The task is to find, among 9 crystals of space group Imm2, a crystal with an effective hole mass of 1.359 mₑ, within 0.080 mₑ. We calculate the effective hole mass for one candidate after another, with PW91 in GPAW. We take the crystal structures as relaxed earlier with PBEsol.

From earlier calculations, the band gap of each candidate is already known. The values are listed below.

```
candidate  band gap (eV)
Sc2AlN3             2.39
SiGe2SnO8           1.56
AlIn2N3             0.59
MgZrAl2O6           3.62
AlGaInP3            1.51
ZnCd2Te3            0.83
AlGaInAs3           0.50
AlGa2N3             2.59
SiSnC2O8            2.04
```

To choose among the candidates, we use a trend seen in earlier results for crystals of space group Imm2: those with a larger band gap mostly show a larger effective hole mass.

We start the search with SiSnC2O8 and obtain 2.357 mₑ. This is too high, so we turn to a crystal with a smaller band gap: ZnCd2Te3, whose band gap is 0.83 eV. It gives 0.174 mₑ. The last two results give a linear estimate. The target should lie at a band gap of about 1.49 eV. Among those left, AlGaInP3 is closest at 1.51 eV. It yields 0.240 mₑ. That lies below the target, so we look for a larger band gap. The choice is SiGe2SnO8, whose band gap is 1.56 eV, and the result is 1.360 mₑ. The value for SiGe2SnO8, 1.360 mₑ, lies within the tolerance, and we stop after four runs.